Task: find which of 14 crystals of two elements has a longitudinal speed of sound of 5.12 km/s, within 0.08 km/s. Longitudinal speed of sound is calculated one candidate at a time with CHGNet 0.3.0 in the chgnet package. Each candidate's mean atomic mass is known in advance:

```
candidate           mean atomic mass (u)
Y2C (R-3m)                          63.3
CdS (zinc blende)                   72.2
AuPt (P4/mmm)                      196.0
AlAs (zinc blende)                  51.0
GaNi3 (Cu3Au type)                  61.5
In2O3 (R-3c)                        55.5
Gd2O3 (R-3c)                        72.5
TiO2 (rutile)                       26.6
CaZn5 (P6/mmm)                      61.2
Ni3Ge (Cu3Au type)                  62.2
InP (zinc blende)                   72.9
LaZn (CsCl type)                   102.1
GaP (R-3m)                          50.3
CaCu5 (P6/mmm)                      59.6
```

In earlier results for crystals of two elements, the mean atomic mass and the longitudinal speed of sound mostly move in opposite directions. A candidate with a higher mean atomic mass is therefore expected to have a lower longitudinal speed of sound. Candidate one, InP, yields 3.78 km/s. The value is too low. TiO2, whose mean atomic mass is lower at 26.6 u, gives 8.78 km/s. Linear estimate: mean atomic mass near 60.5 u. The nearest remaining candidate, CaZn5 at 61.2 u, gives 3.85 km/s. The last two results, joined by a straight line, point to a mean atomic mass of about 52.3 u. Next is AlAs (51.0 u): 4.23 km/s. The result is below target. Next is GaP, with a lower mean atomic mass of 50.3 u, giving 4.50 km/s. Search closed without a match after five runs. The results so far and the search rule indicate that the wanted crystal should have a mean atomic mass between 26.6 u and 50.3 u. None of the untried candidates falls in that interval. Closest result: GaP, at 4.50 km/s.